**Tuning the lattice parameter a of Al2O3 (R-3c) by pressure**

For Al2O3 (R-3c), the lattice parameter a depends on the pressure. Using PBEsol in VASP 6.6.1, we search for the pressure that gives 4.7465 Å, within 0.0040 Å. Consider only 0, 1.5, 3 and 6 GPa, since runs at any other setting are not possible here.

The run at 0 GPa returns 4.7747 Å.

The current result is too high. It is known that pressure usually shortens the lattice parameters. The search therefore moves to 3 GPa, which gives 4.7563 Å.

From the last two runs, a linear estimate gives 4.6 GPa. The run at the nearest setting, 6 GPa, yields 4.7388 Å.

No available setting meets the tolerance. The target 4.7465 Å falls between the results for 3 GPa and 6 GPa, which are adjacent settings. The closest result is 4.7388 Å, at 6 GPa. A straight line between the two results gives about 4.7 GPa for the target.